The biaxial strain in its plane is sought at which WTe2 (single layer) has a band gap of 0.964 eV, with a tolerance of 0.010 eV. Calculations with LDA in GPAW decide the question. Crystal structures were relaxed beforehand with PBE. Runs can be performed at -1.5, -0.75, 0, +0.75 and +1.5 %, and at no other setting.

The search begins at 0 %, where the value obtained is 1.039 eV.

The value is above the target. To find which way the setting must move, a second run is made at -0.75 %, which gives 1.115 eV.

The linear estimate based on the last two runs is +0.74 %. At +0.75 %, the nearest setting available, the result is 0.969 eV.

With this result the target of 0.964 eV is reached within the tolerance, and the search stops.